Which biaxial strain in the (110) plane puts the strain normal to the plane of Ba2ZrSnO6 (P4/mmm) at −1.31 %, allowing 0.10 % either way? Runs with PBEsol in ABINIT provide the answer. Runs were possible at a fixed set of values, namely -2.4, -1.2, +1.2 and +2.4 %.

A first run at −2.4 % returns 1.50 %.

A known effect guides the next step: a crystal that is stretched in a plane usually gets thinner across it. The value so far is too high. So the search moves to −1.2 %. That run gives 0.72 %.

A straight line through the last two runs reaches the target at about +1.9 %. The nearest available setting is +2.4 %, which gives −1.28 %.

That counts as a match for −1.31 %. The search stops after three runs.